Which of 13 crystals that contain tin has an effective electron mass of 0.44 mₑ, within 0.02 mₑ? The effective electron mass is calculated for one candidate at a time with r2SCAN in VASP. Earlier calculations give the following minimum direct gaps for the candidates.

| candidate | structure | minimum direct gap (eV) |
|---|---|---|
| SiGe2SnO8 | Imm2 | 2.60 |
| Si2Ge3Sn | Cc | 0.79 |
| Ba3ZrSn2O9 | Cmmm | 3.19 |
| Ca2TiSnO6 | P4mm | 2.99 |
| KSnSb | P6_3mc | 0.56 |
| HfSnO4 | P4/nbm | 3.72 |
| PtSnSeS3 | Ima2 | 1.00 |
| K2SnPbCl6 | P4/mmm | 1.49 |
| ZrSn2Pb3O9 | P4/mmm | 3.12 |
| SiSn3O8 | Cmmm | 2.07 |
| ZrGe2SnO6 | Pm | 3.24 |
| Mg2SnF6 | P-62m | 4.59 |
| MgSn3C4N8 | R-3m | 2.17 |

In earlier results for crystals that contain tin, those with a larger minimum direct gap mostly showed a larger effective electron mass. Candidates are chosen with this in mind.

The first candidate, ZrSn2Pb3O9, gives an effective electron mass of 0.36 mₑ. Since the value is too low, HfSnO4 follows, with its larger minimum direct gap of 3.72 eV. The result is 0.43 mₑ. It is thus the crystal sought, found after two runs.